We search 11 crystals of space group Fmm2 for a product of resistivity and mean free path of 10.0 ×10⁻¹⁶ Ω m², allowing 0.2 ×10⁻¹⁶ Ω m². The candidates are calculated one after another with PBEsol, using VASP.

We begin from earlier calculations, which give the following volume per atom for the candidates.

| candidate | volume per atom (Å³) |
|---|---|
| TiTa3Si2 | 15.632 |
| ZrHfTa2Si2 | 16.945 |
| Ti3MoSi2 | 14.785 |
| Zr3MoSi2 | 17.435 |
| Ta3NbSi2 | 15.864 |
| Ta3WSi2 | 15.444 |
| ZrTa2NbSi2 | 16.505 |
| Zr3WSi2 | 17.387 |
| V3MoSi2 | 13.293 |
| ZrTa2MoSi2 | 16.101 |
| ZrTa3Si2 | 16.470 |

The choice is guided by earlier results for crystals of space group Fmm2, in which a larger volume per atom mostly comes with a larger product of resistivity and mean free path.

First, Ta3WSi2 is calculated. The result is 12.5 ×10⁻¹⁶ Ω m². This is too high, so the next candidate should have a smaller volume per atom: Ti3MoSi2, with 14.785 Å³. It gives 13.1 ×10⁻¹⁶ Ω m². This runs against the rule of thumb: Ti3MoSi2 takes us further from the target. Other factors besides the volume per atom play a part, so the search goes on. To bring the value down, we pick a crystal whose volume per atom is smaller: V3MoSi2, at 13.293 Å³. The result is 10.0 ×10⁻¹⁶ Ω m². This is the crystal we were looking for, so the search ends here.